**Strain along [1-100] under uniaxial stress needed for the target volume per atom of SnC (P6_3mc)**

This report tracks a search for the strain along [1-100] under uniaxial stress that brings the volume per atom of SnC (P6_3mc) to 15.853 Å³ within 0.010 Å³, using PBEsol in VASP 6.6.1. At present, runs can be done only at -2.4, -1.6, -0.8 and 0 %.

The first result, at 0 %, is 15.918 Å³. So far the result is too high, and stretching a crystal usually gives it more volume. The search therefore moves to -0.8 %, giving 15.846 Å³.

That lies within tolerance of the target of 15.853 Å³. The search ends after two runs. By interpolation, the value would be exactly 15.853 Å³ at about -0.722 %.